Calculations with r2SCAN in the unnamed plane-wave code are used to find at which strain along [010] under uniaxial stress the minimum direct gap of Mg5Zn2O7 (C2/m) comes to 4.438 eV, within 0.010 eV. Runs could be performed at 0, +1.5, +3 and +4.5 % and at no other settings.

The first run, at 0 %, gives 4.476 eV. With the first run placed at the extreme end of the range and its result too high, the search could only move in one direction. +3 % was therefore tried next, giving 4.354 eV.

On a straight line through the two latest results, the target falls at about +0.9 %, and the run at +1.5 %, the nearest available setting, gives 4.417 eV. The search therefore ends without a match. Its closest result is 4.417 eV, obtained with +1.5 %. The target of 4.438 eV lies between the results for 0 % and +1.5 %, and a straight line through them would reach it at roughly +1.0 %.